# Adjusting pressure to reach a target volume per atom in AgI (wurtzite)

At which pressure does the volume per atom of AgI (wurtzite) reach 31.1 Å³, within 0.3 Å³? We answer this with calculations using PBE in the unnamed plane-wave code. For this question, the set of allowed settings is fixed: -2, -1, 0, 0.3, 0.7, 1.5, 3, 5, 7.5 and 10 GPa.

Run 1 is at 0 GPa and gives 36.4 Å³.
At this point the result is too high. It is known that pressure lowers the volume per atom. Applying this, the next setting is 0.3 GPa, and the run gives 36.0 Å³.
A linear estimate from the last two runs puts the target near 3.98 GPa. We use the closest available setting, 3 GPa. It gives 33.2 Å³.
A straight line through the last two runs reaches the target at about 5.03 GPa. The nearest available setting is 5 GPa, and it gives 31.8 Å³.
The target is not yet reached, but the direction is correct. The next setting is 10 GPa, which gives 28.5 Å³.
We know the target lies between the results for 5 GPa and 10 GPa, so we run at 7.5 GPa in between. It gives 30.3 Å³.
Settings 5 GPa and 7.5 GPa bracket the target of 31.1 Å³, yet both results lie outside the tolerance, and no setting exists between them. The best available result is therefore 31.8 Å³, obtained with 5 GPa. Drawing a straight line between the two results gives about 6.17 GPa as the point where the target would be reached.